Using r2SCAN in Quantum ESPRESSO 7.5, we look for the biaxial strain in the (001) plane that brings the band gap of Na3IO (Pm-3m) to 2.471 eV, within 0.010 eV. The crystal structures were relaxed beforehand with PBE, a different method from the one used for these calculations. Keep in mind that the settings are fixed in advance. Only -2.4, -1.2, 0, +1.2 and +2.4 % can be used.

At 0 %, the first run gives a value of 2.551 eV. The result lies too high. One point alone does not show the trend, so we add a run at +1.2 %, which yields 2.476 eV. That is close enough to 2.471 eV, and no further runs are needed.